This section searches 12 crystals of space group Pmm2 that contain ruthenium for a maximum zone-centre phonon frequency without LO shift of 173.65 cm⁻¹ ± 7.00 cm⁻¹. Calculations use PET-OMat-S in UPET, one candidate at a time.

The candidates and their known mean atomic mass:

| candidate | mean atomic mass (u) |
|---|---|
| Ti3Al3Ru2 | 53 |
| CoRhRu2 | 91 |
| RuMoSiGe | 74 |
| Al4Ni2IrRu | 65 |
| Co3Ni2Ru3 | 75 |
| Ru12WMo3 | 105 |
| MnCo2Ni4Ru | 64 |
| Al5Ag2IrRu | 72 |
| Ag2AuRu | 128 |
| AlRuBi2O6 | 64 |
| CuRu3 | 92 |
| Nb3Co2NiRu6 | 88 |

In earlier results for crystals of space group Pmm2 that contain ruthenium, mean atomic mass and maximum zone-centre phonon frequency without LO shift mostly move in opposite directions: a higher mean atomic mass means a lower maximum zone-centre phonon frequency without LO shift. This informs which candidate is tried.

First calculated: Nb3Co2NiRu6, with a maximum zone-centre phonon frequency without LO shift of 220.69 cm⁻¹.

This is too high, so a crystal with a higher mean atomic mass is next: CuRu3, with 92 u. It gives 253.05 cm⁻¹.

For CuRu3, the deviation from the target increased despite the trend in mean atomic mass. The rule of thumb does not hold in every case. Since the value is above the target, Ru12WMo3 is chosen for its higher mean atomic mass (105 u). Result: 213.67 cm⁻¹.

The value is too high. Ag2AuRu, whose mean atomic mass is higher at 128 u, is calculated next and gives 175.38 cm⁻¹.

The crystal sought has been found, after four runs.